Using the unnamed code with r2SCAN, we calculate the elastic constant C44 of 12 crystals of the Cu3Au type one at a time, until one reaches 103.3 GPa within 5.0 GPa.

From earlier calculations, the volume per atom of every candidate is already known:

| candidate | volume per atom (Å³) |
|---|---|
| LaIn3 | 27.072 |
| Zn3Mo | 13.997 |
| NiMo3 | 14.277 |
| Ni3Pt | 11.895 |
| ThPb3 | 29.320 |
| YGa3 | 19.143 |
| YPb3 | 28.706 |
| Li3Cu | 15.122 |
| VPt3 | 14.808 |
| Au3Pd | 16.834 |
| NbRh3 | 14.446 |
| LuGa3 | 18.064 |

For crystals of the Cu3Au type, earlier results mostly pair a larger volume per atom with a lower elastic constant C44. Candidates are picked with this in mind. Starting from YPb3, the calculated elastic constant C44 is 20.0 GPa. The value lies below the target. Next is YGa3, whose volume per atom of 19.143 Å³ is smaller, and it gives 41.6 GPa. Too low. Moving to a smaller volume per atom, we try Ni3Pt (11.895 Å³) and get 110.3 GPa. A linear estimate based on the last two results gives a volume per atom of about 12.634 Å³. Of the remaining crystals, Zn3Mo is closest at 13.997 Å³, and its result is 103.9 GPa. The search is therefore over: this crystal meets 103.3 GPa.